At which biaxial strain in the (100) plane does the density of Co5Ir3 (Fmm2) reach 15.20 g/cm³, within 0.02 g/cm³? Calculations with SevenNet-0 in SevenNet answer this. The choice is limited to -3.6, -2.4, -1.2 and 0 %, since runs are possible only there.

Starting at 0 %, the value is 14.78 g/cm³. The value so far is too low. Since stretching a crystal usually lowers its density, the next setting is -2.4 %, which gives 15.10 g/cm³.

A linear estimate from the last two runs puts the target near -3.1 %. The closest available setting is -3.6 %, which gives 15.21 g/cm³. This is within the tolerance, so the search ends after three runs.